At which pressure does the elastic constant C13 of ZrH2 (I4/mmm) reach 163.25 GPa? A deviation of 2.00 GPa is allowed. The runs use PBEsol in Quantum ESPRESSO 7.5. The settings at which a calculation may be performed are restricted to 0, 5, 10 and 15 GPa.

The search begins at 0 GPa. There the value is 113.68 GPa. The first value was too low. It came from a setting at the end of the range. Every other setting lies on the same side. We try 10 GPa and get 146.70 GPa. Draw a straight line through the last two results. It meets the target near 15.0 GPa. The closest setting is 15 GPa, which gives 162.00 GPa. This is within the tolerance. The search ends here.